This search looks for the biaxial strain in the (0001) plane that brings the in-plane stress of Hf2SeS3 (P3m1) to -4.292 GPa. A deviation of up to 0.600 GPa is accepted. All runs use PBE+D3(BJ) in VASP 6.6.1. Runs were possible only at the settings -3, -1.5, +1.5 and +3 %.

The starting point is -1.5 %. It gives -2.591 GPa. The value obtained so far is too high. Since more stretching needs more tensile stress, the search moves to -3 %. This run gives -5.431 GPa. No setting meets the target of -4.292 GPa. The neighbouring settings -3 % and -1.5 % give results on either side of it, but neither lies within the tolerance. The closer of the two is -3 %, with -5.431 GPa. A straight line between the two results reaches the target at about -2.4 %.